Share of Sb replaced by As as a control on the Poisson's ratio of Ga2SbP (P-4m2)

Using PBE in the unnamed plane-wave code, we searched for the share of Sb replaced by As giving a Poisson's ratio of 0.236 for Ga2SbP (P-4m2), to within 0.001. Only the settings 0, 33.3, 66.7 and 100 % were accessible to the calculations.

At 100 %, the first result was 0.227. With the first run at one end of the range and its value too low, the remaining settings all lay on one side. We ran 33.3 % next and obtained 0.231.

The direction was right but the step too small, so we tried 0 %. This gave 0.236. This met the target of 0.236 within the tolerance after three runs in total.